The band gap of Zr2HfTiO8 (Cmm2) should come to 2.742 eV, within 0.010 eV. I searched for the biaxial strain in the (001) plane that does this, using PBE in Quantum ESPRESSO 7.5. Before these runs, the structures were relaxed with a different method, r2SCAN. Keep in mind that the settings are limited to -4.5, -3, -1.5 and 0 %.

The starting point was 0 %, which gave 2.604 eV. The first run used a setting at one end of the range, and its value was too low. So only settings on one side are left. Next I tried -3 %. It gives 2.737 eV. This lies within the tolerance of the target. The search took two runs.